The question is which biaxial strain in the (001) plane gives Al4As3P (Cm) a mean nearest-neighbour distance of 2.3944 Å, within a tolerance of 0.0010 Å. Each step is a calculation with PBEsol, carried out in VASP 6.6.1. Because runs can only be performed at -2.25, -1.5, -0.75 and 0 %, the question comes down to choosing among these settings.

A first calculation at -1.5 % yields 2.4027 Å.

It is known that stretching a crystal usually moves its atoms apart. Since the value found so far is too high, the search shifts accordingly to -2.25 %, where the result is 2.3950 Å. The result sits close enough to the target to count as a hit, and the search finishes after two runs.